## How the pressure sets the mean nearest-neighbour distance of TaNb2N3 (Immm)

The question here is at which pressure the mean nearest-neighbour distance of TaNb2N3 (Immm) comes to 2.1751 Å, to within 0.0007 Å. Calculations with MACE-MPA-0 in MACE 0.3.16 are used to find it. For this question, results are available only for 0, 2, 4 and 6 GPa.

We begin at 0 GPa, which gives 2.1804 Å. We know that pressure usually brings the atoms closer together. With the current value too high, this points to 4 GPa as the next setting, and the run there gives 2.1729 Å. By a linear estimate through the last two runs, the target lies near 2.8 GPa. The run at 2 GPa, the nearest available setting, gives 2.1766 Å. The search ends without a matching setting. The settings 2 GPa and 4 GPa are neighbours, and the target of 2.1751 Å lies between their results, but neither result falls within the tolerance. The closer of the two is 2 GPa, with 2.1766 Å. A straight line between the two results would reach the target at about 2.8 GPa.